Searching films that contain strontium for a target surface energy

The surface energy should be 0.99 J/m², within 0.01 J/m². Candidates: 8 films that contain strontium, calculated in turn with PBE in the unnamed plane-wave code.

Known mean nearest-neighbour distances of the candidates, from earlier calculations:

| candidate | crystal structure | film | mean nearest-neighbour distance (Å) |
|---|---|---|---|
| Sr4As2O(100) | I4/mmm | 7.3 Å | 2.753 |
| Sr2ZrTiO6(100) | I4/m | 5.7 Å | 2.023 |
| SrAg2Hg(001) | Cmcm | 11.3 Å | 2.954 |
| SrCeO3(11-20) | P3m1 | 5.8 Å | 2.223 |
| Sr2SnBiP2(110) | P4mm | 9.4 Å | 2.698 |
| SrAl2GaSi(11-20) | P-3m1 | 4.2 Å | 2.663 |
| Sr2NiWO6(100) | I4/m | 8.4 Å | 1.992 |
| SrF2(311) | fluorite | 10.6 Å | 2.387 |

In earlier results for films that contain strontium, mean nearest-neighbour distance and surface energy mostly move in opposite directions: a larger mean nearest-neighbour distance goes with a lower surface energy. The next candidate is chosen on that basis. Starting with SrAl2GaSi(11-20): 0.76 J/m². The result is too low. Moving to a smaller mean nearest-neighbour distance, SrCeO3(11-20) at 2.223 Å gives 0.82 J/m². Below target. Next is Sr2NiWO6(100), with a smaller mean nearest-neighbour distance of 1.992 Å: 0.99 J/m². This crystal is the one that was looked for, and the search ends.